Using PBE in the unnamed plane-wave code, I searched for the thickness of a film with (010) faces at which Ni3PdSi4 (P2_1/m) has a mean nearest-neighbour distance of 2.2673 Å, to within 0.0002 Å. The available runs cover 3.4, 5.1, 6.8 and 8.5 Å and nothing in between.

My first calculation is at 8.5 Å. It gives 2.2764 Å. My first run used a setting at one end of the available range, and the value came out too high. That left only the settings on one side. I ran 6.8 Å next, and it gave 2.2673 Å. This lies close enough to the target of 2.2673 Å, and I stopped after two runs.